At what shear strain between [001] and [110] does Mg2Si (antifluorite) reach a band gap of 0.390 eV, to within 0.010 eV? Calculations with r2SCAN in VASP can settle this. The settings available are 0, +1.5, +3 and +4.5 %. No other values can be run.

A first calculation at 0 % comes out at 0.443 eV.

Too high on the first try, and that try was already at one end of the range. So the remaining candidates all lie on one side, and the next run uses +1.5 %, giving 0.386 eV.

+1.5 % is the answer, with 0.386 eV, reached in two runs.